# Selecting one of the crystals that contain tantalum by its maximum zone-centre phonon frequency without LO shift

Which of 12 crystals that contain tantalum reaches a maximum zone-centre phonon frequency without LO shift of 209.1 cm⁻¹, within 20.0 cm⁻¹? To answer this, I computed the maximum zone-centre phonon frequency without LO shift of one candidate at a time with PET-OMat-S in UPET. For all candidates the mean atomic mass is available beforehand. I list it in the following table.

```
candidate,structure,mean atomic mass (u)
TaGaCd2As4,Pmm2,96.90
TaVGe,I4/mmm,101.51
TaRuN2,P6_3/mmc,77.51
TaNb4C5,R-3m,61.26
Na3TaSe4,I-43m,70.73
TaRh3,Cu3Au type,122.42
TaNiSi4,R-3m,58.66
TaVAl2O8,Cm,34.49
TaNbMo2,Imm2,116.44
HfTiTa2Si8,P2,67.74
TaNbMo6,P4/mmm,106.19
Ta4NbC5,R-3m,87.68
```

For crystals that contain tantalum, previous results indicate that the maximum zone-centre phonon frequency without LO shift is mostly lower when the mean atomic mass is higher. This guided my selection. The first candidate was TaRuN2, for which I obtained a maximum zone-centre phonon frequency without LO shift of 650.9 cm⁻¹. This is too high, so I turned to a crystal with a higher mean atomic mass: TaNbMo2, whose mean atomic mass is 116.44 u. It gave 244.4 cm⁻¹. A linear estimate from the last two results places the target near a mean atomic mass of 119.82 u. The nearest remaining candidate is TaRh3, with 122.42 u, which gave 218.6 cm⁻¹. This matches the target of 209.1 cm⁻¹ within the tolerance, so the search ended here after three runs.